Target: a band gap of 1.75 eV, within 0.04 eV, among 10 crystals that contain gallium. Candidates are calculated one at a time with LDA in GPAW 26.7.0. Structures: relaxed with r2SCAN prior to these calculations.

The mean atomic mass of each candidate is already known:

| candidate | structure | mean atomic mass (u) |
|---|---|---|
| GaAlAs2 | Pmn2_1 | 61.6 |
| Ga2Cu | CdI2 type | 67.7 |
| AlGaIn4N6 | P3 | 53.3 |
| AlGaInP3 | P6_3mc | 50.7 |
| GaCuHg2Se4 | I-4 | 106.3 |
| GaIr | CsCl type | 131.0 |
| GaAgHg2Se3S | Cm | 106.0 |
| V2GaInO8 | P-1 | 34.5 |
| AlGa2As3 | Imm2 | 65.2 |
| Ga3InAs2N2 | P3m1 | 62.7 |

Earlier results for crystals that contain gallium show that those with a higher mean atomic mass mostly have a smaller band gap. This guides the choice of candidates. AlGa2As3 is calculated first: 0.79 eV. The value is too low. V2GaInO8, with a lower mean atomic mass of 34.5 u, comes next and gives 1.75 eV. This crystal matches the target of 1.75 eV. The search ends after two runs.